The question addressed here is at which strain along [001] under uniaxial stress the mean nearest-neighbour distance of HfTiO4 (Pc) reaches 1.9241 Å, within 0.0004 Å, and calculations with VASP at the r2SCAN level are used to answer it. Calculations are available only at -1.5, -0.75, 0, +0.75 and +1.5 %, so the answer has to be drawn from these settings.

The search begins at 0 %, where the result is 1.9219 Å. The result so far was too low, and since stretching a crystal usually moves its atoms apart, the next run used +0.75 %, which gave 1.9240 Å. As this result falls within the tolerance around the target of 1.9241 Å, the search stopped at this point.